## A survey of films that contain molybdenum for a chosen density of states near the Fermi level

We search among 13 films that contain molybdenum for one whose density of states near the Fermi level equals 0.97 states/eV per atom to within 0.02 states/eV per atom. Each candidate is calculated in turn, using PBE in the unnamed plane-wave code.

From earlier calculations, we know the mean nearest-neighbour distance of each candidate. The values are collected in the table below.

```
candidate       crystal structure                     film  mean nearest-neighbour distance (Å)
NiMoSi(110)          half-Heusler                    9.9 Å                               2.3774
VNi4Mo(110)                  C2/m                    7.4 Å                               2.4539
NbMo5(100)                   P2/m                   11.0 Å                               2.6183
Zr2NbMoC4(010)               C2/m                    8.0 Å                               2.1388
W2Mo5(001)                      –  10 Å, Mo at the surface                               2.6318
WMo(010)                     Cmmm                   18.0 Å                               2.7082
WMoC(100)                   I-4m2                    4.3 Å                               2.1155
W5Mo2(100)                   Fmmm                    4.8 Å                               2.5651
TiMo(010)                    Cmmm                   11.7 Å                               2.6797
HfTiMo2C4(010)               C2/m                    7.8 Å                               2.0811
CoMo2S4(001)                 C2/m                   10.8 Å                               2.2714
Nb3Mo2C5(001)                   –  11 Å, Mo at the surface                               2.1637
NiMoP2(10-10)            P6_3/mmc                    5.8 Å                               2.2996
```

For films that contain molybdenum, earlier results suggest that the mean nearest-neighbour distance and the density of states near the Fermi level tend to rise together: a larger mean nearest-neighbour distance mostly comes with a higher density of states near the Fermi level. This guides the choice of candidates. Taking Zr2NbMoC4(010) first, we obtain 0.40 states/eV per atom. The result falls short of the target. We therefore choose TiMo(010), with its larger mean nearest-neighbour distance of 2.6797 Å, and the calculation gives 1.23 states/eV per atom. A linear estimate from the last two results places the target at a mean nearest-neighbour distance of roughly 2.5103 Å. Among those left, W5Mo2(100), with 2.5651 Å, is nearest, and its result is 0.98 states/eV per atom. This is within the tolerance around the target of 0.97 states/eV per atom, so the crystal sought has been found.